The question here is which of 11 films that contain mercury has a surface energy of 0.440 J/m², to within 0.010 J/m². I calculated the surface energy of the candidates one after another with Stillinger-Weber, using LAMMPS.

The following table gives the previously calculated mean nearest-neighbour distance for each candidate.

| candidate | crystal structure | film | mean nearest-neighbour distance (Å) |
|---|---|---|---|
| HgS(110) | zinc blende | 10.4 Å | 2.54 |
| ZnCdHg4Se6(010) | Cm | 12.8 Å | 2.56 |
| ZnHgTeSe(11-20) | P3m1 | 10.8 Å | 2.55 |
| Cd5HgS6(010) | Cm | 12.6 Å | 2.53 |
| CdHg2S3(11-20) | P3m1 | 8.3 Å | 2.53 |
| ZnHg2Te3(010) | Imm2 | 20.0 Å | 2.70 |
| ZnCd2Hg2S5(010) | Cm | 8.1 Å | 2.46 |
| Zn5HgTe6(010) | Cm | 13.0 Å | 2.65 |
| CdHgS2(100) | Pna2_1 | 14.3 Å | 2.53 |
| Zn3CdHg2Se6(010) | Cm | 19.0 Å | 2.50 |
| ZnHgS2(11-20) | R3m | 8.1 Å | 2.39 |

For films that contain mercury, previous results indicate that the surface energy is mostly lower when the mean nearest-neighbour distance is larger. This guided my selection.

My first calculation was for ZnHgTeSe(11-20), giving 0.627 J/m². With the result too high, I selected Zn5HgTe6(010), which has a larger mean nearest-neighbour distance of 2.65 Å. It yielded 0.704 J/m². With Zn5HgTe6(010), the value went the wrong way, despite the rule of thumb. I conclude that the mean nearest-neighbour distance is not all that counts, and I continued with the remaining candidates. Since the result is above the target, the next candidate was ZnHg2Te3(010), with a larger mean nearest-neighbour distance of 2.70 Å. This gave 0.437 J/m². This matches the target of 0.440 J/m² within the tolerance, so the search ended here after three runs.